Screening crystals that contain nitrogen by minimum direct gap

This search goes through 9 crystals that contain nitrogen looking for a minimum direct gap of 0.70 eV within 0.10 eV. The minimum direct gap of each candidate comes from a separate LDA calculation in ABINIT. The geometries going into these calculations come from a prior relaxation with PBEsol.

The table below lists the mean atomic mass of each candidate, which is already known.

```json
[
  {"candidate": "ScIn3N4", "structure": "Pm-3m", "mean atomic mass (u)": 55.68},
  {"candidate": "Zr3Si3N8", "structure": "R-3m", "mean atomic mass (u)": 33.57},
  {"candidate": "AlB5N6", "structure": "P3m1", "mean atomic mass (u)": 13.76},
  {"candidate": "Y6ScGaN8", "structure": "C2/m", "mean atomic mass (u)": 47.51},
  {"candidate": "YAl2N3", "structure": "Immm", "mean atomic mass (u)": 30.82},
  {"candidate": "Al2GaInN4", "structure": "P3m1", "mean atomic mass (u)": 36.82},
  {"candidate": "Zr3Ge3N8", "structure": "R-3m", "mean atomic mass (u)": 43.12},
  {"candidate": "YN", "structure": "P6_3/mmc", "mean atomic mass (u)": 51.46},
  {"candidate": "Al7GaN8", "structure": "P3m1", "mean atomic mass (u)": 23.17}
]
```

In earlier results for crystals that contain nitrogen, the minimum direct gap was mostly smaller where the mean atomic mass was higher. We use that to pick the next candidate.

Our first calculation is for YAl2N3, with a result of 1.99 eV.

Above target. Going to a higher mean atomic mass, we calculate Zr3Ge3N8 (43.12 u) and get 1.42 eV.

That is too high, so we move to a crystal with a higher mean atomic mass: YN, at 51.46 u. It gives 0.84 eV.

From the last two results, a linear estimate gives a mean atomic mass of about 53.47 u. ScIn3N4, at 55.68 u, is the closest remaining candidate, and the calculation gives 0.75 eV.

Since the value is within the tolerance, this is the crystal the search was meant to find.